# Picking one of the crystals that contain calcium by its longitudinal speed of sound

Here is the question. Which of these 12 crystals that contain calcium has a longitudinal speed of sound of 4.80 km/s, within 0.09 km/s? We calculate the longitudinal speed of sound one candidate at a time, with PET-MAD-S 1.6 in UPET 0.3.1. Here is the mean nearest-neighbour distance of each candidate. We know these from earlier calculations.

| candidate | structure | mean nearest-neighbour distance (Å) |
|---|---|---|
| CaGe6N8 | Imm2 | 1.859 |
| Ca3GeSe4 | Pm-3m | 2.944 |
| Ca3AsF3 | Pm-3m | 2.682 |
| BaCa2Sb2 | P-3m1 | 3.244 |
| Ca3SnSe4 | Pm-3m | 2.981 |
| Ca2As | I4/mmm | 3.004 |
| CaSn3Te4 | Pm-3m | 3.190 |
| SrCa3Hg2Sn2 | P-4m2 | 3.342 |
| Ca3AsCl3 | Pm-3m | 2.874 |
| Ca3AsI3 | Pm-3m | 3.112 |
| CaAl2 | P6/mmm | 2.857 |
| Ca3AsBr3 | Pm-3m | 2.962 |

Earlier results for crystals that contain calcium show a trend. Those with a larger mean nearest-neighbour distance mostly have a lower longitudinal speed of sound. We use this to guide the choice.

We calculate CaSn3Te4 first and get 3.47 km/s. The result is too low, so the next mean nearest-neighbour distance should be smaller. Ca3AsF3 has 2.682 Å. It gives 5.74 km/s. Use the last two results for a linear estimate. It gives a mean nearest-neighbour distance near 2.892 Å. The best match left is Ca3AsCl3, at 2.874 Å, which gives 5.38 km/s. The value is above the target. Next comes a crystal with a larger mean nearest-neighbour distance: Ca3AsI3, at 3.112 Å. Its result is 3.85 km/s. The last two results define a straight line. That line reaches the target near a mean nearest-neighbour distance of 2.964 Å. So we take Ca3AsBr3, at 2.962 Å, and get 4.46 km/s. We fell short. So we pick Ca3GeSe4, which has a smaller mean nearest-neighbour distance of 2.944 Å. The result is 4.82 km/s. That result falls inside the tolerance. The search ends here with this crystal, after six runs.